### The density of crystals that contain nickel and how to select by it

Which of 10 crystals that contain nickel has a density of 6.155 g/cm³, to within 0.200 g/cm³? We calculate the density for one candidate at a time, using LDA in CP2K. For each candidate we already know the mean atomic mass, as shown in the following table.

```
candidate              mean atomic mass (u)
Co2Ni2AsP3 (Pmm2)                        50
CoNiSi2 (P4/mmm)                         43
Ni2Ge (P6_3/mmc)                         63
NiS (NiAs type)                          45
CoNi3Si8 (C2/m)                          38
AlGaNi12Si2 (I4/mmm)                     54
Mg2Ni (antifluorite)                     36
MnNi2Sb (Heusler)                        74
NiSb (rock salt)                         90
FeNiSb (half-Heusler)                    79
```

Among crystals that contain nickel, earlier results show that a higher mean atomic mass mostly goes with a higher density. This trend helps us decide which candidate to try next. For NiSb, our first candidate, the result is 8.752 g/cm³. We are above the target and therefore move to a lower mean atomic mass. For Ni2Ge, at 63 u, we find 9.532 g/cm³. Contrary to our rule of thumb, Ni2Ge takes us further from the target. Clearly the mean atomic mass does not decide everything, and the search goes on. We are above the target and therefore move to a lower mean atomic mass. For Mg2Ni, at 36 u, we find 3.235 g/cm³. A linear estimate from the last two points places the target at a mean atomic mass of roughly 49 u. We therefore take Co2Ni2AsP3 (50 u), the nearest of those left, and obtain 6.975 g/cm³. Joining the last two results by a straight line, we expect the target near a mean atomic mass of 47 u. The closest remaining candidate is NiS, at 45 u, which yields 6.109 g/cm³. This crystal is therefore the one we were looking for.